Target for this search: a change in volume per atom of -1.825 % for Si (I-43m), within 0.090 %, set by choosing the pressure. The runs are done with PBE in VASP. The available settings are 0.5, 1, 1.5 and 2 GPa, and runs at settings in between are not possible.

At 0.5 GPa, the first result is -0.617 %. Starting from an end setting gave a result that is too high. The search therefore proceeds in the one direction left open, to 1 GPa, where the result is -1.213 %. A straight line through the last two runs reaches the target at about 1.51 GPa. The nearest available setting is 1.5 GPa, which gives -1.791 %. Here the result falls within the tolerance around the target -1.825 %, and the search ends.